## The biaxial strain in the (001) plane at which LaSb (rock salt) reaches a target mean nearest-neighbour distance

We search for the biaxial strain in the (001) plane that sets the mean nearest-neighbour distance of LaSb (rock salt) to 3.2664 Å within 0.0006 Å. Each run uses PBE in the unnamed plane-wave code. Calculations are available only at 0, +0.5, +1 and +1.5 %.

We start at 0 %. This gives 3.2747 Å.

Starting from the end of the range gives a value that exceeds the target. All remaining settings lie on one side. The next choice is +1 %, giving 3.2668 Å.

The target, 3.2664 Å, is thus met within the tolerance. In total the search took two runs.